Using r2SCAN in VASP, we work through 10 gallium-doped crystals, one at a time, in search of a substitution energy of 4.609 eV within 0.200 eV.

The table below collects the distance to the site's neighbours of every candidate from earlier calculations.

```
candidate	crystal structure	defect	mean distance to neighbours (Å)
MgCuO2	P2_1/m	Ga-doped, cell of 32 atoms	1.9413
TiSiO4	F-43m	Ga-doped, cell of 24 atoms	1.8121
GeSb2Te4	R-3m	Ga-doped, cell of 28 atoms	2.9221
In2Pt8As	P4/mmm	Ga-doped, cell of 44 atoms	2.7981
B2PN	R3m	Ga-doped, cell of 52 atoms	1.8594
Ge2SiN4	R3m	Ga-doped, cell of 28 atoms	1.9300
ZrNi4Sn	F-43m	Ga-doped, cell of 24 atoms	2.8334
ZnBeSi2As4	I-4	Ga-doped, cell of 32 atoms	2.4494
Si3Ge	Pmc2_1	Ga-doped, cell of 32 atoms	2.3921
CdSnSe2	P4/mmm	Ga-doped, cell of 32 atoms	3.0270
```

Earlier results for gallium-doped crystals show that those with a larger distance to the site's neighbours mostly have a lower substitution energy. This guides the choice of candidates.

1. We calculate Ga-doped CdSnSe2 first and obtain 0.382 eV.
2. Since the result is too low, the next candidate has a smaller distance to the site's neighbours. We choose Ga-doped Si3Ge (2.3921 Å) and obtain 0.503 eV.
3. This is too low, so we turn to a crystal with a smaller distance to the site's neighbours: Ga-doped TiSiO4, with 1.8121 Å, which gives 5.978 eV.
4. A straight line through the last two results crosses the target at a distance to the site's neighbours near 1.9571 Å. We therefore calculate Ga-doped MgCuO2, whose distance to the site's neighbours of 1.9413 Å is closest, and get −2.824 eV.
5. A straight line through the last two results puts the target at a distance to the site's neighbours of about 1.8322 Å. Of the remaining candidates, Ga-doped B2PN comes closest, with 1.8594 Å, and gives 4.487 eV.

With this value within the tolerance, the search has found its crystal after five runs.